The question is at which biaxial strain in the (001) plane the mean nearest-neighbour distance of ReWO6 (P4/mmm) equals 1.9159 Å, to within 0.0010 Å. It is answered by SevenNet-0 calculations carried out in SevenNet. Runs are available only at the following settings: -0.75, 0, +0.75 and +1.5 %.

First run: setting -0.75 %, result 1.8951 Å. Because stretching a crystal usually moves its atoms apart, and the value obtained so far is too low, the search moves to 0 %. This run gives 1.9035 Å. The last step went in the right direction but not far enough. The next run is at +0.75 %, further on, and gives 1.9101 Å. From a linear estimate the target lies at about +1.41 %. At +1.5 %, the nearest available setting, the value is 1.9163 Å. The search is terminated: the tolerance is satisfied after four runs.